## Finding the biaxial strain in the (0001) plane that gives Ti (hcp) a wanted density

We want the density of Ti (hcp) to be 4.587 g/cm³, within 0.009 g/cm³, and vary the biaxial strain in the (0001) plane to get there. The calculations use revTPSS in VASP 6.6.1. The calculations are limited to 0, +0.8, +1.6 and +2.4 %, and no other settings are possible.

Run 1 is at 0 %. It gives 4.692 g/cm³. Current value: too high. Because stretching a crystal usually lowers its density, the search moves toward +1.6 %. Result: 4.603 g/cm³. Not far enough yet. The next setting, +2.4 %, lies further in the same direction and gives 4.558 g/cm³. The search ends without a match. The target 4.587 g/cm³ lies between the results for +1.6 % and +2.4 %, which are neighbouring settings, but neither result is within the tolerance. The closer one is +1.6 %, with 4.603 g/cm³. A straight line between the two results reaches the target at about +1.88 %.